Which of 14 crystals that contain manganese has a density of 4.925 g/cm³, within 0.200 g/cm³? The density is calculated for one candidate at a time. The calculations use PBE in VASP. The table below shows the known mean atomic mass of each candidate.

<table>
<tr><th>candidate</th><th>structure</th><th>mean atomic mass (u)</th></tr>
<tr><td>MnCdS2</td><td>C2/m</td><td>57.9</td></tr>
<tr><td>Mn2CoCuGeSn</td><td>P3m1</td><td>70.6</td></tr>
<tr><td>MnNiTeSe</td><td>P3m1</td><td>80.1</td></tr>
<tr><td>Zr2MnAl</td><td>Heusler</td><td>66.1</td></tr>
<tr><td>Mn2Ni2N</td><td>Cmmm</td><td>48.3</td></tr>
<tr><td>Mn2PbSb</td><td>P-6m2</td><td>109.7</td></tr>
<tr><td>MnPbTe2</td><td>C2/m</td><td>129.3</td></tr>
<tr><td>MnAlInCo</td><td>Imma</td><td>63.9</td></tr>
<tr><td>Mn2Ir2SiSn</td><td>Pmn2_1</td><td>106.9</td></tr>
<tr><td>Mn2NiCuSb2</td><td>R3m</td><td>79.3</td></tr>
<tr><td>Cs2LiMnC6N6</td><td>Fm-3m</td><td>30.2</td></tr>
<tr><td>Mn2CoSn</td><td>F-43m</td><td>71.9</td></tr>
<tr><td>MnFe4Pd3Pt2</td><td>Pm</td><td>98.8</td></tr>
<tr><td>Mn3CrO8</td><td>C2/m</td><td>28.7</td></tr>
</table>

For crystals that contain manganese, earlier results link two properties. When the mean atomic mass is higher, the density is mostly higher. The search follows this trend.

Start with Mn2NiCuSb2. The calculation gives 7.269 g/cm³. That is too high. So the next crystal should have a lower mean atomic mass. The choice is MnCdS2, with a mean atomic mass of 57.9 u. It gives 5.006 g/cm³. The search ends here. This crystal is the one sought.